At which biaxial strain in its plane does the band gap of WS2 (single layer) come to 2.16 eV, within 0.02 eV? This is determined below with HSE06 in Quantum ESPRESSO. The calculations were carried out on structures that had already been relaxed with r2SCAN. The settings considered here are restricted to -1, -0.5, 0, +0.5 and +1 %.

At -0.5 %, a value of 2.32 eV is obtained. The result exceeds the target. A second run, at +0.5 %, is needed to establish the direction, and it gives 2.15 eV.

The target is thus reached within the tolerance, and the search was completed after two runs. An exact value of 2.16 eV would correspond, by interpolation between the runs, to roughly +0.441 %.